For Pb5Te4S (I4/mmm), which biaxial strain in the (001) plane brings the density to 7.603 g/cm³, give or take 0.020 g/cm³? We find out by running MACE-MPA-0 in MACE 0.3.16. Only the settings -1, 0, +1 and +2 % can actually be computed here.

Starting at 0 %, we obtain 7.736 g/cm³. So far the result is too high. We know that stretching a crystal usually lowers its density. That points us to +1 %, and this run gives 7.604 g/cm³. That is within the tolerance, so the search ends here after two runs.